At which biaxial strain in the (100) plane would the mean nearest-neighbour distance of KNaTaNbO6 (Pmmm) come to 2.121 Å, within 0.002 Å? We answered this with PBEsol runs in VASP 6.6.1. The available runs covered -2.4, -1.6, -0.8 and 0 % and no other settings.

At 0 %, the first result was 2.146 Å.

Because stretching a crystal usually moves its atoms apart, and the value so far was too high, we moved to −0.8 %. It gave 2.134 Å.

From a straight line through the last two points, the target lay at about −1.67 %. The run at −1.6 %, the nearest setting, gave 2.121 Å.

This was within the tolerance, and the search ended after three runs.